## A worked search: heat capacity at 300 K across crystals of space group Pa-3

We have 9 crystals of space group Pa-3 and want one whose heat capacity at 300 K is 23.4 J/(K·mol of atoms), give or take 0.2 J/(K·mol of atoms). The heat capacity at 300 K is calculated with Quantum ESPRESSO at the PBEsol level, one crystal at a time. From earlier calculations we already know the mean nearest-neighbour distance of each candidate:

```
candidate  mean nearest-neighbour distance (Å)
SnO2                                    2.0882
PdAs2                                   2.4599
OsS2                                    2.2793
PtAs2                                   2.4476
AuSb2                                   2.7675
SiO2                                    1.8203
RuS2                                    2.2430
PtSb2                                   2.6760
NiAs2                                   2.3732
```

A helpful pattern from earlier results on crystals of space group Pa-3 is that a larger mean nearest-neighbour distance usually comes with a higher heat capacity at 300 K. We follow it when choosing.

1. The search starts with SiO2, for which we obtain 14.6 J/(K·mol of atoms).
2. The result is below the target, so the next candidate should have a larger mean nearest-neighbour distance. We choose PtSb2, with 2.6760 Å, and get 24.3 J/(K·mol of atoms).
3. Too high. Following the rule of thumb, we move to a smaller mean nearest-neighbour distance and try PdAs2 (2.4599 Å), which gives 23.7 J/(K·mol of atoms).
4. A straight line through the last two results puts the target at a mean nearest-neighbour distance of about 2.3519 Å. Of the crystals left, NiAs2 comes nearest, with 2.3732 Å, and it gives 23.5 J/(K·mol of atoms).

That is close enough to the target of 23.4 J/(K·mol of atoms), so the search ends with this crystal.